To find a density of 5.50 g/cm³, within 0.20 g/cm³, among 9 crystals that contain tellurium, we calculate the density of single candidates in turn, with LDA in GPAW. The following table gives the mean atomic mass of all candidates, known before the search begins.

\begin{tabular}{lrr}
\hline
candidate & structure & mean atomic mass (u) \\
\hline
SnPbTeS & Pmm2 & 121 \\
Al2TeSe & R3m & 65 \\
GaAuTeSe & I2\_12\_12\_1 & 118 \\
Bi2Te2Se & R-3m & 150 \\
Al3Ga5Te8 & P3m1 & 91 \\
GaAuTe2 & P-3m1 & 130 \\
Cd4TeO7 & F-43m & 57 \\
Bi2SbTe3 & P-3m1 & 154 \\
TaTe2 & P6\_3/mmc & 145 \\
\hline
\end{tabular}

Among crystals that contain tellurium, a higher mean atomic mass has mostly gone together with a higher density in earlier results, and this guides our choice.

1. We begin with TaTe2, for which the calculation gives 9.63 g/cm³.
2. Since we are above the target, we choose a crystal with a lower mean atomic mass. Al2TeSe, at 65 u, gives 4.04 g/cm³.
3. The last two results, joined by a straight line, reach the target at a mean atomic mass of roughly 86 u. Al3Ga5Te8, with 91 u, is the nearest candidate left, and its result is 5.19 g/cm³.
4. Since we are below the target, we choose a crystal with a higher mean atomic mass. GaAuTeSe, at 118 u, gives 7.52 g/cm³.

The search stops here without finding the crystal. The rule we followed, together with what we have computed, points to a mean atomic mass between 91 u and 118 u, but no candidate left to try has a value there. Of the crystals examined, Al3Ga5Te8 came nearest, with 5.19 g/cm³.